I need the pressure at which Ta2C (CdI2 type) has a volume per atom of 13.540 Å³, with a tolerance of 0.030 Å³. To find it I ran rev-vdW-DF2 calculations in CP2K at several settings. The settings open to me are 0, 3, 6 and 9 GPa. Nothing in between can be run.

Starting point: 0 GPa, with a result of 13.743 Å³. It is known that pressure lowers the volume per atom. The value I have is too high, so I stepped to 3 GPa on the appropriate side and obtained 13.592 Å³. That step went the right way but not far enough, so I moved on to 6 GPa. It gives 13.449 Å³. I have to report that none of the settings fits. 3 GPa and 6 GPa are neighbours and bracket 13.540 Å³, but both are outside tolerance. Of the two, 3 GPa is closer at 13.592 Å³. A linear estimate between them gives about 4.1 GPa.

All runs from the steps above appear below in chronological order.

```
pressure (GPa),volume per atom (Å³)
0,13.743
3,13.592
6,13.449
```